The question here is which of 14 bismuth-doped crystals has a substitution energy of 2.402 eV, within 0.300 eV. We calculate the substitution energy for one candidate at a time, using r2SCAN in the unnamed plane-wave code. For each candidate, the change in volume per atom from earlier calculations is listed here.

```
candidate    crystal structure                                                              defect  change in volume (%)
ZnCuAgSnSe4                I-4                                          Bi-doped, cell of 32 atoms                  1.25
TaMoCN                    P3m1                                          Bi-doped, cell of 32 atoms                  2.39
TiNb2N3                   Cmcm                                          Bi-doped, cell of 24 atoms                  4.98
W2B                     I4/mcm                                          Bi-doped, cell of 24 atoms                  2.53
YScSi2O7                    C2                                          Bi-doped, cell of 33 atoms                  4.43
CaRu4Sn6                 I-42m                                          Bi-doped, cell of 33 atoms                  0.51
Zn7TeSe2S4                 R3m                                          Bi-doped, cell of 42 atoms                  2.39
CdGeAs2                  I-42d                                          Bi-doped, cell of 40 atoms                  2.43
WN                     WC type                                          Bi-doped, cell of 36 atoms                  4.99
Si2Ge2SnC                 P3m1  Bi-doped, −2% biaxial strain in the (0001) plane, cell of 24 atoms                  1.90
Si2GeSn                  P-6m2                                          Bi-doped, cell of 32 atoms                  0.79
SiGe6                     R-3m                                          Bi-doped, cell of 42 atoms                  2.37
Ag4TeSe5                  I4/m                                          Bi-doped, cell of 30 atoms                  2.71
GaIn3GeTe5                Imm2                                          Bi-doped, cell of 30 atoms                  0.07
```

Among bismuth-doped crystals, a larger change in volume per atom mostly goes with a higher substitution energy, according to earlier results. This guided which candidate to try next.

First we calculate Bi-doped Zn7TeSe2S4 and obtain 3.177 eV.

Since the value is too high, the next choice is Bi-doped Si2Ge2SnC, with a smaller change in volume per atom of 1.90 %. Its result is 2.236 eV.

This is within the tolerance of the target value, so this crystal is the one we wanted and no further candidates need to be checked.